We sought, among 11 crystals that contain tin, a crystal with a Young's modulus of 103.56 GPa, within 5.00 GPa. The Young's modulus was calculated for one candidate at a time with PET-OMAD-S in UPET.

The table below gives the mean nearest-neighbour distance of each candidate, taken from earlier calculations.

| candidate | structure | mean nearest-neighbour distance (Å) |
|---|---|---|
| In2AgSn2 | I4/mmm | 3.115 |
| La4AlAgSn2 | C2/m | 3.047 |
| GeSn4C | P3m1 | 2.410 |
| In2CdSnAs3P | Cc | 2.575 |
| CdSnP2 | R3m | 2.498 |
| Sn6Te2Se3S | Pm | 2.955 |
| TiSn5N8 | F-43m | 2.067 |
| Mg2SiSnN4 | I-4 | 1.886 |
| Si7Sn | P-4m2 | 2.390 |
| Si6SnPb | R3m | 2.442 |
| Ge11Sn3 | Cm | 2.495 |

For crystals that contain tin, earlier calculations indicate that the Young's modulus is mostly lower where the mean nearest-neighbour distance is larger. This relation informed the order in which candidates were examined.

We began with Sn6Te2Se3S, obtaining a Young's modulus of 58.47 GPa. Since the result is too low, a candidate with a smaller mean nearest-neighbour distance was selected, namely CdSnP2 (2.498 Å), which gives 59.82 GPa. This is too low, so a crystal with a smaller mean nearest-neighbour distance was chosen next: Si7Sn, with a mean nearest-neighbour distance of 2.390 Å. It gives 102.24 GPa. This is the crystal sought, identified after three runs.